The task: find the pressure that gives K2InBiI6 (Fm-3m) a lattice parameter a of 12.171 Å, within 0.040 Å. We use AM05 in SIESTA 5.4.2. Only the settings 0, 1.5, 3 and 4.5 GPa are available for a run, and the search stays within them.

We start at 0 GPa and obtain 12.546 Å.

The current result is too high. Since pressure usually shortens the lattice parameters, the next run moves to 1.5 GPa, which gives 12.169 Å. The search ends here, since the result matches 12.171 Å within the tolerance.